For Pd3PtSi4 (Cmc2_1), the share of Si replaced by Ge is adjusted until the lattice parameter a comes to 7.172 Å, within 0.010 Å. The lattice parameter a is calculated with PET-OMat-S in UPET 0.3.1. Runs are available only at 0, 25, 50, 87.5 and 100 %.

The first setting is 87.5 %. It gives 7.272 Å. The value is above the target. The direction is not yet known. A second run at 50 % gives 7.209 Å. A linear estimate from the last two runs puts the target near 28 %. The closest setting is 25 %, which gives 7.170 Å. No further runs are needed. The tolerance is met.